The question for Sc3InN4 (R-3m) is this: at which strain along [1-100] under uniaxial stress does its volume per atom come to 11.80 Å³, within 0.01 Å³? Calculations with PBE in Quantum ESPRESSO will tell us. Here the choice is limited: a run can be performed at -1.5, -0.75, 0, +0.75 and +1.5 %, and at no other setting.

We begin at 0 %, where the calculation yields 11.85 Å³. To correct a value that is too high, we use the fact that stretching a crystal usually gives it more volume. It points to -1.5 % as the next setting, for which we find 11.75 Å³. If we draw a straight line through the last two results, it meets the target at roughly -0.75 %. We therefore run at -0.75 %, the closest setting available, and obtain 11.80 Å³. The result therefore lies close enough to the target of 11.80 Å³, and we stop after three runs.